At what biaxial strain in the (001) plane does the band gap of Hg2SO4 (P2/c) equal 3.11 eV to within 0.01 eV? This is determined by HSE06@PBE calculations in GPAW 26.7.0. Crystal structures were relaxed beforehand with r2SCAN+D3(BJ). Runs can be performed at -1.2, 0, +1.2 and +2.4 %, and at no other setting.

A first calculation at +2.4 % returns 2.86 eV.

With 0 %, the next run gives 3.04 eV. This setting was chosen because the first run, made at the outermost available setting, gave a value below the target, which leaves settings on one side only.

A straight line through the two most recent runs puts the target at roughly -0.9 %. The next run uses -1.2 %, the closest possible setting, and yields 3.11 eV.

The result lies within the tolerance, so the search ends here.